Using rev-vdW-DF2 in VASP 6.6.1, candidates from 10 point defects in crystals that contain niobium are calculated one after another until one has a change in volume per atom of -0.4 %, within 0.1 %. The table lists the distance to the site's neighbours of every candidate, taken from earlier calculations.

\begin{tabular}{lrrr}
\hline
candidate & crystal structure & defect & mean distance to neighbours (Å) \\
\hline
NbSe2 & P-6m2 & P-doped, cell of 36 atoms & 2.4548 \\
NbW2SnS8 & P-6m2 & P-doped, cell of 36 atoms & 2.4637 \\
TaNbTe2SeS & P3m1 & N-doped, cell of 36 atoms & 2.0333 \\
NbW3Se6S2 & P3m1 & P-doped, cell of 36 atoms & 2.4228 \\
NbMoTe4 & P-6m2 & V-doped, cell of 24 atoms & 2.7014 \\
NbMo3Se4S4 & Pm & 25\% Sb & 2.9165 \\
NbWMo2S8 & Pmm2 & As-doped, cell of 24 atoms & 2.6243 \\
NbSbI & P-6m2 & 25\% Te & 2.7619 \\
NbWSe4 & P-3m1 & 25\% Bi & 2.9639 \\
NbW3Se8 & Pmm2 & 6.25\% P & 2.4251 \\
\hline
\end{tabular}

Guide for point defects in crystals that contain niobium, from earlier results: a larger distance to the site's neighbours mostly comes with a larger change in volume per atom.

1. First: As-doped NbWMo2S8, with a change in volume per atom of 0.8 %.
2. The result exceeds the target, so the search moves to a smaller distance to the site's neighbours: P-doped NbW3Se6S2 (2.4228 Å) yields -0.6 %.
3. Joining the last two results by a straight line points to a distance to the site's neighbours of about 2.4516 Å. Among the rest, P-doped NbSe2, at 2.4548 Å, is closest. Its result is -0.4 %.

This crystal is the one looked for, found after three runs.